**Screening crystals of three elements for a specified minimum direct gap**

The aim is to identify, among 12 crystals of three elements, a crystal whose minimum direct gap is 1.118 eV to within 0.090 eV. Candidates are calculated one after another with LDA using GPAW 26.7.0. The table below lists, for each candidate, the volume per atom obtained in earlier calculations.

| candidate | structure | volume per atom (Å³) |
|---|---|---|
| SnPbTe2 | R-3m | 31.1 |
| GeSnTe2 | R3m | 27.6 |
| OsAsS | P2_1/c | 15.8 |
| Li2ICl | R-3m | 20.1 |
| MgZn2S3 | Cm | 19.5 |
| ZrAlAu | half-Heusler | 19.9 |
| Sc2SeS2 | I-4m2 | 22.7 |
| Mg5CdTe6 | C2 | 25.6 |
| BaLiSb | P6_3/mmc | 29.8 |
| AlIn3Sb4 | I-42m | 31.9 |
| CoAsS | P2_13 | 13.6 |
| SrLiAs | P-6m2 | 22.7 |

The search draws on a tendency seen in earlier results for crystals of three elements, where those with a larger volume per atom mostly have a smaller minimum direct gap.

The first candidate is MgZn2S3, with a minimum direct gap of 2.358 eV. To bring the result down, a crystal with a larger volume per atom is chosen, namely Mg5CdTe6 at 25.6 Å³, and it yields 1.153 eV. This crystal is the one that was sought, and the search ends here.